Target: a volume per atom of 28.38 Å³ for GeSn (Imm2), within 0.03 Å³, reached by adjusting the biaxial strain in the (001) plane. Method: PET-OMAD-S, in UPET. The possible settings for a run are limited to -0.5, 0, +0.5 and +1 %, so the answer has to be found among these values.

We begin at +0.5 %, which yields 28.60 Å³. The value so far is too high. Since stretching a crystal usually gives it more volume, the next run moves to -0.5 %, which gives 28.32 Å³. The target lies between the results at -0.5 % and +0.5 %, so the next run is at 0 %, between the two. It gives 28.46 Å³. The search ends without a match. Between -0.5 % and 0 % there is no further setting, and the target of 28.38 Å³ lies between their results. Neither is close enough. The nearer result belongs to -0.5 %, namely 28.32 Å³. Interpolating linearly, the target would be reached at about -0.29 %.

The following table gathers the runs described so far, listed in the sequence in which they were performed.

```
strain (%)  volume per atom (Å³)
0.5                        28.60
-0.5                       28.32
0                          28.46
```